At which biaxial strain in the (111) plane does the in-plane stress of LiPb2IO6 (Fm-3m) come to −7.2 GPa, within 0.6 GPa? This is determined here by calculations with PET-MAD-S 1.6, carried out in UPET 0.3.1. Runs can be performed at -3, -1.5, +1.5 and +3 %, and at no settings in between.

The first run, at +3 %, gives 3.9 GPa.
At this point the result is too high. It is known that more stretching needs more tensile stress. This points the search toward −1.5 %, where the value is −3.3 GPa.
From the last two runs, a linear estimate puts the target at about −3.9 %. The closest setting available is −3 %, and there the result is −7.1 GPa.
With −7.1 GPa at −3 %, the target of −7.2 GPa is met. The search took three runs.